Which of 11 films with (11-20) faces has an electron affinity of 4.20 eV, within 0.05 eV? The electron affinity is calculated with LDA in VASP, one candidate at a time. All geometries come from an earlier relaxation with PBEsol. Earlier calculations give the band gap of each candidate:

```json
[
  {"candidate": "CdSnTeSe(11-20)", "crystal structure": "R3m", "film": "4.3 Å", "band gap (eV)": 1.342},
  {"candidate": "K3Ag2Bi5S10(11-20)", "crystal structure": "–", "film": "10 Å, Ag at the surface", "band gap (eV)": 0.680},
  {"candidate": "GeTe(11-20)", "crystal structure": "R3m", "film": "16.6 Å", "band gap (eV)": 0.545},
  {"candidate": "MgGeSe3(11-20)", "crystal structure": "R3c", "film": "13.2 Å", "band gap (eV)": 0.509},
  {"candidate": "SiGe2Sn(11-20)", "crystal structure": "R3m", "film": "6.2 Å, H-capped", "band gap (eV)": 1.183},
  {"candidate": "ZnSiCS(11-20)", "crystal structure": "R3m", "film": "9.9 Å", "band gap (eV)": 0.989},
  {"candidate": "MgSiN2(11-20)", "crystal structure": "P3m1", "film": "10.8 Å", "band gap (eV)": 1.667},
  {"candidate": "GeSnTeS(11-20)", "crystal structure": "R3m", "film": "8.2 Å", "band gap (eV)": 0.643},
  {"candidate": "SiGe(11-20)", "crystal structure": "R-3m", "film": "7.9 Å, H-capped", "band gap (eV)": 1.111},
  {"candidate": "GeSnSeS(11-20)", "crystal structure": "R3m", "film": "8.0 Å", "band gap (eV)": 0.711},
  {"candidate": "VAlC2(11-20)", "crystal structure": "R3m", "film": "9.8 Å", "band gap (eV)": 0.721}
]
```

Earlier results for films with (11-20) faces show that those with a larger band gap mostly have a smaller electron affinity. This guides the choice of candidate. For SiGe2Sn(11-20), the first candidate, the electron affinity comes out as 3.63 eV. Too low. Next comes VAlC2(11-20), with a smaller band gap of 0.721 eV. Result: 4.14 eV. By a straight line through the two latest results, the target lies near a band gap of 0.667 eV. K3Ag2Bi5S10(11-20), at 0.680 eV, is nearest and gives 4.86 eV. Above the target. GeSnSeS(11-20) has a larger band gap, 0.711 eV, and gives 4.20 eV. This is the crystal that was looked for, so the search ends.